## A survey of crystals of space group P6/mmm for a prescribed density

Which of 14 crystals of space group P6/mmm has a density of 6.749 g/cm³, to within 0.300 g/cm³? To answer this, the density is calculated with PBE in VASP for one candidate at a time. The table below gives the mean atomic mass of every candidate, which is known in advance.

| candidate | mean atomic mass (u) |
|---|---|
| Si4N | 25.27 |
| HfIrC2 | 98.68 |
| Be2CdSe3 | 61.22 |
| Al3B2Sb | 37.39 |
| Ca2SnO3 | 41.14 |
| NbAs | 83.91 |
| Mn2Al2Cu | 45.48 |
| InSe5 | 84.95 |
| Ti2Ga3 | 60.98 |
| La2HfO2 | 97.66 |
| ZnPb2 | 159.93 |
| CrCd2 | 92.27 |
| SiF5 | 20.51 |
| ScInS3 | 51.19 |

The choice is guided by a trend in earlier results for crystals of space group P6/mmm: those with a higher mean atomic mass mostly show a higher density.

HfIrC2 is calculated first and gives 9.628 g/cm³. Since the value exceeds the target, the next candidate should have a lower mean atomic mass. The choice falls on ScInS3 (51.19 u), which gives 2.918 g/cm³. The last two results, joined by a straight line, point to a mean atomic mass of about 78.30 u. This is best matched among the remaining candidates by NbAs (83.91 u), for which the value is 7.102 g/cm³. This result is too high, so a crystal with a lower mean atomic mass is taken next: Be2CdSe3, with a mean atomic mass of 61.22 u. It gives 5.038 g/cm³. The search concluded without a result after four runs. Taken together with the guiding criterion, the computed values indicate a mean atomic mass between 61.22 u and 83.91 u for the sought crystal, but no untried candidate lies within that range. Of the crystals studied, NbAs came nearest, with 7.102 g/cm³.